At what biaxial strain in the (001) plane does the elastic constant C33 of SiO2 (rutile) come to 715.5 GPa, within 0.5 GPa? To find out, we ran PBEsol calculations in Quantum ESPRESSO at several settings. The settings open to us are 0, +0.8, +1.6 and +2.4 %, and no runs are possible in between.

A first run at +0.8 % comes out at 718.4 GPa. The value is too high, and one run cannot show which direction helps, so we add a run at 0 %, giving 715.3 GPa. This meets the tolerance, and the search is finished. If we interpolate between the runs, the value would be exactly 715.5 GPa at roughly +0.052 %.